Progress on matching a set effective hole mass among crystals that contain nitrogen

We set out to find which of 9 crystals that contain nitrogen has an effective hole mass of 0.456 mₑ, within 0.030 mₑ, calculating the effective hole mass with TM in VASP for one candidate at a time. Previous calculations provide the minimum direct gap for all candidates, which are summarised in the table that follows.

```json
[
  {"candidate": "Sc2AlInN4", "structure": "Cmmm", "minimum direct gap (eV)": 1.00},
  {"candidate": "ScGa5N6", "structure": "P3m1", "minimum direct gap (eV)": 1.96},
  {"candidate": "AlN", "structure": "wurtzite", "minimum direct gap (eV)": 4.29},
  {"candidate": "InSiCN", "structure": "P3m1", "minimum direct gap (eV)": 1.58},
  {"candidate": "MgCN2", "structure": "R-3m", "minimum direct gap (eV)": 4.67},
  {"candidate": "ScAl5N6", "structure": "P3m1", "minimum direct gap (eV)": 2.92},
  {"candidate": "ScIn2N3", "structure": "Immm", "minimum direct gap (eV)": 1.35},
  {"candidate": "YSc2InN4", "structure": "Cmmm", "minimum direct gap (eV)": 0.83},
  {"candidate": "B2PN", "structure": "P-4m2", "minimum direct gap (eV)": 0.38}
]
```

Among crystals that contain nitrogen, a larger minimum direct gap has generally gone together with a larger effective hole mass in earlier results, so the search was steered accordingly.

We began with ScAl5N6 and obtained an effective hole mass of 1.392 mₑ.

Since the value lay above the target, the next candidate was B2PN, which has a smaller minimum direct gap of 0.38 eV, and its calculation returned 0.264 mₑ.

A straight line through the last two results puts the target at a minimum direct gap of about 0.81 eV. Of the remaining candidates, YSc2InN4 comes nearest with 0.83 eV, and it gave 0.449 mₑ.

The search therefore stopped with this crystal as the one being looked for.